At what share of Ga replaced by Al does the density of GaAs (zinc blende) come to 3.64 g/cm³, within 0.08 g/cm³? To find out, calculations were run with PBEsol in VASP 6.6.1. Calculations are available only at the settings 0, 25, 50, 75 and 100 %.

At 75 %, the first calculation yields 4.09 g/cm³.

A second point is needed, as the value is too high but one run cannot show which way to go. At 100 %, the result is 3.69 g/cm³.

The result falls within the tolerance, which ends the search after two runs.